Aim: find the pressure at which the lattice parameter c of AlBN2 (P-3m1) reaches 12.947 Å, within 0.040 Å. Calculations with PBE+D3(BJ) in Quantum ESPRESSO answer this. The choice of setting is limited to 0, 0.5, 1 and 2 GPa.

At 0 GPa, the first run gives 13.771 Å. Result so far: too high. From physics, pressure usually shortens the lattice parameters. The search therefore continues with 1 GPa, which gives 13.291 Å. The last two runs define a straight line. It meets the target near 1.72 GPa. The closest setting is 2 GPa, which gives 12.951 Å. This lies within the tolerance. The search is complete after three runs.

Each run described above appears in the table, in the order in which it was made.

```
pressure (GPa)   c (Å)
0               13.771
1               13.291
2               12.951
```